**Searching crystals of two elements for a specified band gap**

Among 12 crystals of two elements, one with a band gap of 7.7 eV to within 0.3 eV is sought. Candidates are calculated one after another, using MVS in VASP 6.6.1. The calculations used structures previously relaxed with r2SCAN+rVV10. For each candidate, the mean atomic mass is known in advance. The values are as follows.

```
candidate  structure  mean atomic mass (u)
WS2         P6_3/mmc                  82.7
WTe2        P6_3/mmc                 146.3
GeH4            C2/c                  15.3
PtS2          P6_3mc                  86.4
TiS2          P6_3mc                  37.3
WSe2        P6_3/mmc                 113.9
CO2             Cmce                  14.7
MoO3          P2_1/m                  36.0
MoO3            Cmcm                  36.0
PbS2          P6_3mc                  90.4
Sn2O3            R-3                  57.1
CO2         P4_2/mnm                  14.7
```

The selection relies on a trend seen in earlier results for crystals of two elements: a higher mean atomic mass mostly accompanies a smaller band gap.

The first calculation, for WTe2, gives 1.0 eV. As the result lies below the target, TiS2 is chosen next for its lower mean atomic mass of 37.3 u. It yields 0.3 eV. The result for TiS2 moved away from the target, contrary to the rule of thumb, so the mean atomic mass alone does not determine the outcome. The search continues. Since the value falls short of the target, the search moves to a lower mean atomic mass and takes CO2 (Cmce) (14.7 u). Its result is 7.9 eV. With this result the target of 7.7 eV is met within the tolerance, and the search among the crystals ends here.